We searched for the strain along [1-100] under uniaxial stress that gave WMoTeSe3 (P3m1) a density of 8.46 g/cm³, within 0.01 g/cm³. The calculations used SevenNet-l3i5+D3(BJ) in SevenNet 0.13.0. We could run the calculations at -4.5, -3, -1.5 and 0 % and at no other settings.

The first run was at -4.5 %. It gave 8.61 g/cm³. The current value was too high. The next step followed from the fact that stretching a crystal usually lowers its density. We chose -3 %. It gave 8.56 g/cm³. From the last two runs, a straight line gave about 0.0 %. We took 0 %, the closest available. It gave 8.46 g/cm³. This lay within the tolerance of the target, so we stopped.